The search covers 10 phosphorus-doped crystals and seeks a change in volume per atom of 5.68 %, within 0.30 %, using PBE in SIESTA 5.4.2 for one candidate after another. The table below lists the distance to the site's neighbours for each candidate, taken from earlier calculations.

```
candidate	crystal structure	defect	mean distance to neighbours (Å)
Cd3Se2S	R3	P-doped, cell of 24 atoms	2.54
InHO2	Pmn2_1	P-doped, cell of 32 atoms	1.91
Na2Te	Pnma	P-doped, cell of 24 atoms	3.14
CdHClO	P6_3mc	P-doped, cell of 32 atoms	1.43
MgPbSeS	R3m	P-doped, cell of 28 atoms	2.75
Si	diamond	P-doped, cell of 32 atoms	2.37
MnZn5Se6	Pmm2	P-doped, cell of 24 atoms	2.35
Cs3AlO3	P2_1/c	P-doped, cell of 28 atoms	2.50
Re2MoO9	Cmmm	P-doped, cell of 24 atoms	2.16
ZnS	R3m	P-doped, cell of 32 atoms	2.36
```

In earlier results for phosphorus-doped crystals, the change in volume per atom is mostly smaller when the distance to the site's neighbours is larger. The candidates are chosen with this in mind. The first candidate is P-doped MnZn5Se6. Its change in volume per atom is -1.78 %. That is too low, so the next candidate has a smaller distance to the site's neighbours: P-doped CdHClO, with a distance to the site's neighbours of 1.43 Å. It gives 5.51 %. This matches the target of 5.68 %, and the search ends after two runs.